The workflow varies the biaxial strain in the (10-10) plane for Cd2Hg2SeS3 (P3m1). It stops when the calculated strain normal to the plane is within 0.20 % of −0.95 %. All runs use PET-OMat-S in UPET. Runs are possible only at the following settings: -2, -1, +1 and +2 %.

Run one uses +2 %. It yields −2.04 %. The value so far is too low. Since a crystal that is stretched in a plane usually gets thinner across it, the next setting is taken from the side this points to. That setting is −1 %. It gives 1.06 %. Fitting a straight line to the last two runs gives an estimate of +0.9 %. The run is made at +1 %, the nearest available setting. The result is −1.04 %. The result is close enough to the target. The search finishes after three runs.